# Setting the band gap of Sr2HfTiO6 (P4/mmm) through adjustment of the strain along [001] under uniaxial stress

The question addressed here is which strain along [001] under uniaxial stress gives Sr2HfTiO6 (P4/mmm) a band gap of 4.761 eV, to within 0.004 eV. Runs are carried out with GLLB-SC in GPAW 26.7.0. Prior to these calculations, all structures had been relaxed using PBEsol. Runs may be carried out at -1.2, 0, +1.2 and +2.4 %, and at no other settings.

A first calculation at 0 % returns 4.784 eV. Too high so far. A second run, needed to establish the direction, is made at +1.2 % and returns 4.762 eV. That lies within tolerance of the target of 4.761 eV, and the search stops after two runs.